Which of 14 crystals of three elements has a minimum direct gap of 3.669 eV, within 0.100 eV, is determined by calculating the minimum direct gap of one candidate at a time with LDA in SIESTA.

The candidates and their formation energy, known from earlier calculations, are as follows.

```
candidate,structure,formation energy (eV/atom)
SrZrO3,P4/mbm,-3.8020
AgBO2,I-42d,-1.7732
Sn3Se5S,P31m,-0.3960
ZrHfO4,P2_1/c,-3.9185
CuAgBr2,P3m1,-0.4170
MgSiN2,P3m1,-1.3317
Mg6SeS5,P-62m,-1.6233
NaNbO3,Amm2,-2.8872
GaInS2,P6_3mc,-0.7290
AlB7As8,Imm2,0.5339
NaMgSb,P4/nmm,-0.5357
Sc3Al2N5,Immm,-2.2044
NaMgF3,Cmcm,-3.6578
Ga2TeSe,P3m1,-0.4058
```

Within crystals of three elements, earlier results associate a higher formation energy mostly with a smaller minimum direct gap, which guides the choice.

1. The first calculation, for SrZrO3, gives 3.306 eV.
2. With the value too low, the next choice is ZrHfO4, whose formation energy of -3.9185 eV/atom is lower. The calculation gives 3.616 eV.

With this result the target of 3.669 eV is met within the tolerance, and the search among the crystals ends here.